## Biaxial strain in the (001) plane as a means of setting the in-plane stress of Be2C (antifluorite)

At which biaxial strain in the (001) plane does the in-plane stress of Be2C (antifluorite) reach −19.3 GPa, within 2.0 GPa? This was determined by PET-OMat-S calculations in UPET. The available settings are limited to -3, -1.5, +1.5 and +3 %.

The first run, at +1.5 %, gives 8.3 GPa.

The result up to this point is too high. Given that more stretching needs more tensile stress, the setting −1.5 % is taken next, and it gives −8.9 GPa.

Fitting a straight line to the two most recent points suggests about −3.3 %. The closest setting that can be used is −3 %, where the result is −18.3 GPa.

This result is close enough to the target, within the stated tolerance, and the search ends at this point.